Here the task is to find which pressure gives ScHf5 (P-62m) a lattice parameter a of 5.5498 Å, within 0.0040 Å, and PBE calculations in VASP do the work. What we have to work with is a fixed set of settings, namely 0, 1, 2, 3 and 4 GPa.

Beginning at 0 GPa, the result is 5.5673 Å. The value so far is too high, and since pressure usually shortens the lattice parameters, the next setting to try is 2 GPa, which gives 5.5302 Å. The linear estimate from the last two runs is about 0.9 GPa. We take 1 GPa, as close as we can get, which gives 5.5485 Å. That is within the tolerance of the target, so the search stops here.